Among 12 crystals that contain yttrium, we look for an effective electron mass of 0.46 mₑ, within 0.04 mₑ. Calculations with LDA in GPAW handle one candidate at a time.

Earlier calculations already give the minimum direct gap of each candidate. The table below lists them.

| candidate | structure | minimum direct gap (eV) |
|---|---|---|
| YTaSiGeO8 | I-4m2 | 3.77 |
| Y2Se3 | P-3m1 | 1.41 |
| YAlO3 | cubic perovskite | 3.40 |
| YAlO3 | P3m1 | 3.29 |
| LaYO3 | Cm | 3.60 |
| YSc3InN5 | Cm | 1.24 |
| Y2InN3 | P-3m1 | 1.89 |
| CsYS2 | R-3m | 2.37 |
| Y3In5N8 | Cmm2 | 1.19 |
| YScAl2O6 | I-42m | 2.98 |
| YGaN2 | I-42d | 2.64 |
| YGaP2 | P3m1 | 1.15 |

The choice of candidates draws on a trend seen in crystals that contain yttrium. There, a larger minimum direct gap mostly goes with a larger effective electron mass.

The search opens with YAlO3 (P3m1). Its effective electron mass is 0.39 mₑ.

That is too low, so the next candidate should have a larger minimum direct gap. The choice is YAlO3 (cubic perovskite), whose minimum direct gap is 3.40 eV. It gives 0.44 mₑ.

This crystal matches 0.46 mₑ closely enough. The search is over.